## Searching among crystals of two elements for a chosen volume per atom

The task is to find, among 14 crystals of two elements, a crystal with a volume per atom of 31.05 Å³, within 0.80 Å³. We calculate the volume per atom for one candidate after another, with revPBE+D4 in VASP. For every candidate the mean atomic mass is known in advance, as listed below.

```
candidate          mean atomic mass (u)
ZnS (P6_3mc)                       48.7
MoS2 (P6_3/mmc)                    53.4
CoO (rock salt)                    37.5
InSe (C2/m)                        96.9
WGe (rock salt)                   128.2
TlBi2 (P6/mmm)                    207.4
NaH (rock salt)                    12.0
WC (Cmmm)                          97.9
BAs (zinc blende)                  42.9
MgS (rock salt)                    28.2
TaSi2 (P6_422)                     79.0
BiTe (R-3m)                       168.3
TiTe2 (CdI2 type)                 101.0
GaN (wurtzite)                     41.9
```

For crystals of two elements, earlier results suggest a simple trend: the mean atomic mass and the volume per atom tend to rise together, so a higher mean atomic mass mostly means a larger volume per atom. We let this trend guide the search.

1. Our starting candidate is MgS. Its volume per atom turns out to be 17.00 Å³.
2. That lies below the target, so we look for a higher mean atomic mass. The choice is WGe, whose mean atomic mass is 128.2 u, and the result is 16.70 Å³.
3. The result for WGe moved away from the target, against the rule of thumb, so the mean atomic mass is not all that counts. We continue the search. Since the value is too low, the next candidate should have a higher mean atomic mass. We take TlBi2, with 207.4 u, which gives 30.99 Å³.

This is close enough to the target, so we have found the crystal in question.